Question: at which strain along [110] under uniaxial stress does the uniaxial stress of BP (zinc blende) reach 3.7 GPa, within 0.8 GPa? The answer is obtained from PBEsol calculations in VASP. Calculations are available only at -2, -1, +1 and +2 %.

At -1 %, the calculation yields -3.9 GPa. It is known that more stretching needs more tensile stress. As the value so far is too low, the search continued with +2 %. The result was 7.2 GPa. The straight line through the previous two results meets the target at roughly +1.1 %, so the next run is at +1 %, the closest setting available. It gives 3.7 GPa. This meets the target within the tolerance. No further runs were made.